The question addressed here is at which biaxial strain in the (0001) plane the volume per atom of Ni (hcp) reaches 11.247 Å³, within 0.050 Å³, and it is answered by EAM calculations in LAMMPS 22 Jul 2025. Calculations are available only at -1.5, 0, +1.5 and +3 %, so the answer can be given only in terms of these settings.

The first setting tried is -1.5 %, which gives 10.647 Å³.
The value obtained so far is too low, and since stretching a crystal usually gives it more volume, the next run was placed at 0 %, which gave 10.888 Å³.
Since the step moved towards the target but did not reach it, the next run goes further in the same direction, to +1.5 %, and returns 11.121 Å³.
A linear estimate from the two latest runs gives about +2.3 % for the target, and the nearest available setting, +3 %, produces 11.347 Å³.
The search ends without a setting that meets the tolerance. The target of 11.247 Å³ lies between the results at the neighbouring settings +1.5 % and +3 %, yet neither comes close enough, the nearer being +3 % with 11.347 Å³. A straight line between the two results would reach the target at about +2.3 %.